The aim of this numerical experiment is to find the thickness of a hydrogen-capped film with (001) faces at which the electron affinity of Si (diamond) reaches 3.837 eV, within 0.020 eV, using SCAN calculations in VASP. The structures used here were not relaxed in the present calculations but had previously been relaxed with PBE. Within the present set of calculations, the setting can take only the values 4.1, 6.8, 9.6 and 12.3 Å, and values in between are not accessible.

The search opens with a run at 4.1 Å, which gives 3.378 eV.

The extreme setting used in the first run produced a value that was too low, which leaves only one side of the range open. The run with 9.6 Å follows and gives 3.750 eV.

The last step went in the right direction but not far enough, so we continue further to 12.3 Å, which gives 3.832 eV.

This lies within the tolerance around the target of 3.837 eV, so the search ends here after three runs.